The question is which biaxial strain in the (001) plane brings the band gap of Sr2TiSnO6 (Fm-3m) to 3.11 eV, within 0.02 eV. Calculations with PBE in CP2K 2026.2 answer it. These calculations start from structures relaxed with PBEsol. The set of possible settings is limited to -2, -1, 0, +1 and +2 %.

At 0 %, the first result is 3.17 eV. The value exceeds the target. One run cannot show which way to go. A second run at +2 % gives 2.99 eV.

The linear estimate from the last two runs is about +0.7 %. The closest setting on offer is +1 %. The result is 3.08 eV. No setting meets the target. The neighbouring settings 0 % and +1 % bracket 3.11 eV. Neither result is within the tolerance. The closer one is +1 %, at 3.08 eV. A straight line between the two reaches 3.11 eV at about +0.7 %.